For Si2N2O (Cmc2_1), the biaxial strain in the (100) plane was sought at which the minimum direct gap equals 7.17 eV, within 0.02 eV. The answer was obtained from PBE0@PBE calculations in GPAW. Structural relaxation had been carried out beforehand with PBEsol. Only -1, 0, +1 and +2 % are available as settings for these runs.

A value of 7.04 eV was obtained from the first run, at +2 %. Since the first run already used an extreme setting and its value came out too low, the search could only continue in one direction. The next run was made at 0 %, which gave 7.26 eV. A straight line through the last two runs reaches the target at about +0.8 %. The nearest available setting, +1 %, was run next and gave 7.16 eV. That meets the target: at +1 %, a value of 7.16 eV was obtained, after three runs in total.